The task is to find which of 15 crystals that contain zinc has a longitudinal speed of sound of 6.2 km/s, within 0.1 km/s. For this, the longitudinal speed of sound of one candidate after another is calculated with CHGNet 0.3.0, using the chgnet package.

From earlier calculations, the mean nearest-neighbour distance is already available for every candidate. These values are shown below.

| candidate | mean nearest-neighbour distance (Å) |
|---|---|
| ZnCd5O6 (P31m) | 2.13 |
| ZnGeP2 (I-42d) | 2.37 |
| MgZnCd2O4 (R3m) | 2.05 |
| ZnCdNi4O8 (I-4m2) | 1.95 |
| TiZnNi3SiO8 (R3m) | 1.85 |
| ZnCdCo4O8 (F-43m) | 1.95 |
| ZnSiN2 (P3m1) | 1.80 |
| Mn4ZnO8 (C2/m) | 1.99 |
| ZnS (rock salt) | 2.56 |
| ZnO (wurtzite) | 2.00 |
| ZnSnPF (P4/mmm) | 2.37 |
| ZnO (rock salt) | 2.17 |
| HfZn2 (cubic Laves) | 2.75 |
| ZnAl2O4 (spinel) | 1.94 |
| MgZn4CdO6 (P3m1) | 2.01 |

Among crystals that contain zinc, a larger mean nearest-neighbour distance has mostly been found together with a lower longitudinal speed of sound in earlier results. The search is guided by this rule.

1. A value of 3.3 km/s is obtained for HfZn2, the first candidate.
2. The result lies below the target. For this reason MgZnCd2O4 is taken next, as its mean nearest-neighbour distance is smaller (2.05 Å). A value of 4.9 km/s is obtained.
3. The value is too low. The next candidate is therefore TiZnNi3SiO8, whose mean nearest-neighbour distance of 1.85 Å is smaller, and 6.2 km/s is found for it.

This result lies within the tolerance, and the search among the crystals is stopped here after three runs.